**Point defects in crystals that contain oxygen: a search by change in volume per atom**

The question is which of 16 point defects in crystals that contain oxygen has a change in volume per atom of -6.645 %, to within 0.200 %. To answer it, we calculate the change in volume per atom candidate by candidate, using MACE-MPA-0 in MACE.

Before we start, it helps to look at the distance to the site's neighbours of each candidate. These values come from earlier calculations:

<table>
<tr><th>candidate</th><th>crystal structure</th><th>defect</th><th>mean distance to neighbours (Å)</th></tr>
<tr><td>Hf2SiSnO8</td><td>I-4m2</td><td>Y-doped, cell of 24 atoms</td><td>2.20</td></tr>
<tr><td>Si3GeO8</td><td>P1</td><td>Ga-doped, cell of 24 atoms</td><td>1.83</td></tr>
<tr><td>GaInCu2O4</td><td>Pmma</td><td>Sn-doped, cell of 32 atoms</td><td>2.13</td></tr>
<tr><td>LiCoO2</td><td>R-3m</td><td>12.5% Pb, +2% biaxial strain in the (0001) plane</td><td>2.36</td></tr>
<tr><td>Mg2Zn3O5</td><td>R3m</td><td>N-doped, cell of 30 atoms</td><td>1.97</td></tr>
<tr><td>SnSiO4</td><td>Cmmm</td><td>12.5% N</td><td>2.03</td></tr>
<tr><td>LaGd3O6</td><td>Pm</td><td>As-doped, cell of 30 atoms</td><td>3.05</td></tr>
<tr><td>PbO2</td><td>rutile</td><td>S-doped, cell of 24 atoms</td><td>2.57</td></tr>
<tr><td>Sc2AlGaO6</td><td>Cm</td><td>12.5% Mg</td><td>1.96</td></tr>
<tr><td>LuCu2O4</td><td>I4_1/a</td><td>Hg-doped, cell of 28 atoms</td><td>2.24</td></tr>
<tr><td>ZnCd3O4</td><td>P-43m</td><td>Mg-doped, cell of 32 atoms</td><td>2.00</td></tr>
<tr><td>YTaO4</td><td>P2/c</td><td>N-doped, cell of 24 atoms</td><td>1.87</td></tr>
<tr><td>Zn5CdO6</td><td>P3m1</td><td>6.67% In</td><td>2.11</td></tr>
<tr><td>Ba2ScTaO6</td><td>P4/mmm</td><td>Cl-doped, cell of 40 atoms</td><td>2.43</td></tr>
<tr><td>CaCdC2O6</td><td>R-3</td><td>Ag-doped, cell of 40 atoms</td><td>2.41</td></tr>
<tr><td>SiO2</td><td>P4_32_12</td><td>25% B</td><td>1.46</td></tr>
</table>

Earlier results tell us something useful about point defects in crystals that contain oxygen: when the distance to the site's neighbours is larger, the change in volume per atom is mostly larger as well. This guides which candidate we pick.

The first candidate is Ga-doped Si3GeO8, which gives 3.548 %. Too high. So we look for a smaller distance to the site's neighbours and choose SiO2 with 25% B, at 1.46 Å. Its result is -6.691 %. This crystal meets the target of -6.645 %, so no more candidates need to be checked. In total the search took two runs.